## Selecting a crystal by effective hole mass among crystals of space group R3m

Question: which of the 8 crystals of space group R3m has an effective hole mass of 0.749 mₑ, within 0.020 mₑ? The effective hole mass is calculated with HLE17 in VASP 6.6.1, one candidate at a time. The crystal structures were relaxed beforehand with r2SCAN. The minimum direct gap of each candidate is known from earlier calculations:

| candidate | minimum direct gap (eV) |
|---|---|
| AlGa2In2P5 | 1.271 |
| ScAlSb2O6 | 4.111 |
| AuCSN | 2.868 |
| Al3Ga2As3P2 | 1.683 |
| Al3In2As3P2 | 1.176 |
| Al3B2As3P2 | 0.900 |
| Mg2ZnCd2Te5 | 1.748 |
| Mg2Cd2HgTe5 | 1.059 |

Trend for crystals of space group R3m from earlier results: larger minimum direct gap, mostly larger effective hole mass. The candidates are chosen accordingly.

For Mg2Cd2HgTe5, the first candidate, the effective hole mass is 0.306 mₑ. Too low, so a crystal with a larger minimum direct gap is next: Mg2ZnCd2Te5, with minimum direct gap 1.748 eV. It gives 0.388 mₑ. Since the last result is too low, the next candidate has a larger minimum direct gap: AuCSN, at 2.868 eV, giving 0.758 mₑ. The result matches the target 0.749 mₑ, so this is the crystal looked for. The search stops after three runs.